Target: in-plane Young's modulus of 55 N/m, tolerance 5 N/m, among 12 sheets that contain chlorine. In-plane Young's modulus is computed per candidate, using PBEsol in the unnamed plane-wave code. Mean nearest-neighbour distance of the candidates, from earlier calculations:

| candidate | mean nearest-neighbour distance (Å) |
|---|---|
| Ge4Br4NCl | 2.25 |
| Sn4BrN4Cl3 | 2.29 |
| CrClO | 2.08 |
| Ti4BrN4Cl3 | 2.15 |
| ZrMoP2Cl2 | 2.46 |
| Si4BrN4Cl3 | 2.00 |
| ZrSnP2Cl2 | 2.46 |
| Hf4BrN4Cl3 | 2.28 |
| NaLuAsCl | 2.77 |
| FeClO | 2.03 |
| Cd3ICl5 | 2.66 |
| LuTlAsCl | 2.79 |

For sheets that contain chlorine, a larger mean nearest-neighbour distance has mostly gone with a lower in-plane Young's modulus in earlier results. That trend steers the selection.

Run 1, CrClO: 133 N/m. The result is above target, so ZrMoP2Cl2, with a larger mean nearest-neighbour distance of 2.46 Å, is next. It gives 52 N/m. This crystal is the one the search was looking for.